The task was to find the share of Sc replaced by In that brought the mean nearest-neighbour distance of ScN (zinc blende) to 2.116 Å, within 0.003 Å. Each run was a PET-MAD-S 1.6 calculation done in UPET. We could only run calculations at 0, 25, 50, 75 and 100 %, so we limited the search to these settings.

The first run, at 0 %, gave 2.108 Å.

We had started at one end of the range, and the result there was already too low. Because no setting lay further out on that side, the search could only continue in the other direction. The next run used 25 % and returned 2.118 Å. That was close enough, and the search ended here.